Among 9 films that contain tantalum, we search for one with an ionisation energy of 6.4 eV within 0.1 eV. Candidates are computed one by one using PBE in SIESTA. All structures had previously been relaxed at the PBEsol level. As a starting point, the table below gives the band gap of each candidate from earlier calculations.

| candidate | crystal structure | film | band gap (eV) |
|---|---|---|---|
| TaNbO5(010) | P2_1/m | 7.7 Å | 2.33 |
| LuTaO4(010) | P2/c | 10.8 Å | 4.09 |
| MgTa2O6(001) | P4_2/mnm | 18.4 Å | 2.70 |
| Li2TaNbO6(010) | Amm2 | 6.6 Å | 3.93 |
| Ba2LaTaO6(010) | C2/m | 12.1 Å | 2.81 |
| TaAlO4(010) | Pbcn | 11.3 Å | 3.29 |
| YTaO4(010) | P2/c | 16.3 Å | 4.09 |
| LaTaO4(010) | Cmc2_1 | 22.0 Å | 3.24 |
| TaNO(001) | C2/m | 12.8 Å | 1.65 |

Within films that contain tantalum, previous results link a larger band gap mostly to a higher ionisation energy. The next candidate is chosen with this in mind.

1. First in line is MgTa2O6(001), with an ionisation energy of 7.3 eV.
2. Next is TaNO(001), whose band gap of 1.65 eV is smaller. Its result is 5.9 eV.
3. Since the value is too low, TaNbO5(010) is tried next, having a larger band gap of 2.33 eV. It yields 6.3 eV.

The result matches the target of 6.4 eV, so this crystal is the one sought.